The task is to determine the biaxial strain in the (0001) plane at which the density of GaIn6Te6Se (R3m) reaches 6.622 g/cm³, within 0.009 g/cm³. This is addressed by calculations with PET-MAD-S 1.6 in UPET 0.3.1. Calculations are available only at the following settings: -1, 0, +1 and +2 %.

The starting point is 0 %. The result there is 6.553 g/cm³. At this stage the result is too low. It is known that stretching a crystal usually lowers its density. The search therefore moves to -1 %, where the value is 6.623 g/cm³. This is within the tolerance of the target, and the search ends.